# Screening single layers for a target ionisation energy

One candidate at a time, PBE+D3(BJ) calculations in GPAW give the ionisation energy of 13 single layers, until one reaches 4.99 eV within 0.07 eV. The calculations use structures relaxed with PBE.

From earlier calculations, the candidates have the following band gaps.

| candidate | band gap (eV) |
|---|---|
| BiSbTe3 | 0.8 |
| Bi2S3 | 1.1 |
| Cd2PI | 0.6 |
| GaS | 2.3 |
| Ga3SeS2 | 2.2 |
| AlInCdSe4 | 0.4 |
| GeSnSe2S2 | 0.4 |
| Ga3TeSe2 | 1.7 |
| AlInCdTe4 | 0.2 |
| Bi4TeS5 | 1.0 |
| Bi4Te3S3 | 0.5 |
| InTe | 1.2 |
| GaTe | 1.4 |

In single layers, earlier results link a larger band gap mostly to a higher ionisation energy. This trend guides which candidate comes next.

We start with InTe, which gives 5.07 eV.

The value is above the target. A candidate with a smaller band gap, Bi2S3 at 1.1 eV, gives 6.44 eV.

Bi2S3 takes the result further from the target, contrary to expectation from its band gap. Other factors matter, and the search continues. Since the value exceeds the target, AlInCdTe4 follows, with a smaller band gap (0.2 eV) and a result of 4.51 eV.

The result is too low. Next is Cd2PI, whose band gap is larger (0.6 eV), giving 4.28 eV.

The rule of thumb fails for Cd2PI, whose result moved away from the target. So the band gap alone does not determine the outcome. The search continues. Since the value falls short of the target, Bi4TeS5 follows, with a larger band gap (1.0 eV) and a result of 6.30 eV.

A straight line through the last two points meets the target at a band gap of about 0.7 eV, so BiSbTe3 (0.8 eV) is next. It gives 5.03 eV.

This crystal satisfies the target within tolerance and is the one sought.